Which strain along [1-100] under uniaxial stress gives WSe2 (P6_3/mmc) the minimum direct gap we want

What strain along [1-100] under uniaxial stress puts the minimum direct gap of WSe2 (P6_3/mmc) at 1.53 eV? Within 0.01 eV is good enough. We try settings one by one with optB88-vdW in SIESTA. The structures weren't relaxed with the same method. That was done beforehand with PBE+D3(BJ). The choices are -1, 0, +1 and +2 %. Those are the only settings we can run.

At -1 %, the result is 1.64 eV. That's our starting point. Too high at the extreme setting. So we can drop that end and look only the other way. 0 % is next. The result is 1.59 eV. Put a straight line through those two points. The target sits at roughly +1.2 %. We run +1 %, the nearest setting, and get 1.53 eV. Target met. At +1 % the result is 1.53 eV, after three runs in total.

To sum up, here are all the runs in the order we made them.

| strain (%) | minimum direct gap (eV) |
|---|---|
| -1 | 1.64 |
| 0 | 1.59 |
| 1 | 1.53 |